# Searching crystals that contain hafnium for a given elastic constant C11

The search covers 11 crystals that contain hafnium. Target: an elastic constant C11 of 273.9 GPa, within 10.0 GPa. Each candidate is calculated in turn, with PET-OMat-S in UPET.

The mean nearest-neighbour distance of every candidate is known from earlier calculations. It is listed below.

```
candidate              mean nearest-neighbour distance (Å)
HfMoSi (half-Heusler)                                2.672
BaHfAl2O6 (R3)                                       2.002
ZrHfTi2Mo8 (P3m1)                                    2.764
Hf3C2N (I4/mmm)                                      2.294
HfFe2 (cubic Laves)                                  2.597
Hf2TiSiO8 (I-4m2)                                    1.793
Hf2Ta3N5 (R-3m)                                      2.228
Hf2TaNbCN3 (P4mm)                                    2.190
Zr3Hf2Al (R32)                                       3.030
Hf3Ge3N8 (P-6)                                       1.919
ZrHfGa6 (I4mm)                                       2.813
```

For crystals that contain hafnium, mean nearest-neighbour distance and elastic constant C11 tend to move in opposite directions. Earlier results show a larger mean nearest-neighbour distance mostly paired with a lower elastic constant C11. This steers the choice. BaHfAl2O6 is calculated first. It gives 321.8 GPa. That is too high. The next candidate has a larger mean nearest-neighbour distance: Hf2TaNbCN3, at 2.190 Å. It gives 441.6 GPa. Hf2TaNbCN3 breaks the rule of thumb. Its result lies further from the target. So the mean nearest-neighbour distance is not all that counts. A larger mean nearest-neighbour distance is needed, and ZrHfTi2Mo8 (2.764 Å) is calculated next, returning 274.6 GPa. This crystal fits the requirement. No further candidates are needed.